For ZnGeN2 (R3m), the band gap depends on the biaxial strain in the (0001) plane. The aim is to find the setting that gives 1.327 eV within a tolerance of 0.020 eV, and PBEsol0 calculations in VASP are used for this. The geometries were taken from an earlier relaxation carried out with PBEsol. The settings at which a calculation may be performed are restricted to -1.6, -0.8, 0, +0.8 and +1.6 %.

The search is begun at -0.8 %, where 1.244 eV is found. As the result lies too low and one run gives no direction, a second calculation is carried out at -1.6 %. It yields 1.327 eV. This meets the target: at -1.6 %, the value is 1.327 eV.